Using PBE+D4 in CP2K 2026.2, I searched 12 films with (110) faces for an electron affinity of 4.68 eV, within 0.10 eV, one calculation at a time. Before these calculations, I had relaxed the crystal structures with PBE.

For each candidate, the band gap is known from earlier calculations. Here are the values.

| candidate | crystal structure | film | band gap (eV) |
|---|---|---|---|
| InAs(110) | zinc blende | 4.4 Å | 1.51 |
| ZnHgO2(110) | Cmmm | 6.1 Å | 0.19 |
| NaC(110) | I4_1/acd | 7.2 Å | 3.34 |
| ZnO(110) | zinc blende | 8.2 Å | 1.25 |
| BaSrCl2F2(110) | Imma | 6.5 Å | 5.04 |
| InN(110) | zinc blende | 8.9 Å | 0.43 |
| BaO(110) | rock salt | 11.9 Å | 1.62 |
| CuInS2(110) | I-42d | 5.9 Å | 0.94 |
| AlAs(110) | zinc blende | 10.1 Å | 0.82 |
| AlHO2(110) | Pnma | 4.1 Å | 3.96 |
| InCuSe2(110) | I-42d | 4.2 Å | 1.19 |
| AlN(110) | rock salt | 12.9 Å | 1.21 |

Among films with (110) faces, earlier results suggest that a larger band gap mostly goes with a smaller electron affinity. That gave me a way to choose. The first candidate is BaSrCl2F2(110), and its electron affinity comes out as 1.49 eV. The value is too low, so the next candidate has a smaller band gap: BaO(110), at 1.62 eV, giving 1.07 eV. The rule of thumb failed for BaO(110), whose result moved away from the target. So the band gap is only part of the picture, and I continued. Falling short of the target, I turned to a crystal with a smaller band gap, ZnHgO2(110) at 0.19 eV. It gives 5.35 eV. Drawing a straight line through the last two results, I expect the target near a band gap of 0.41 eV. The closest candidate left is InN(110), at 0.43 eV, which gives 4.77 eV. This is the crystal I was looking for, and the search ends after four runs.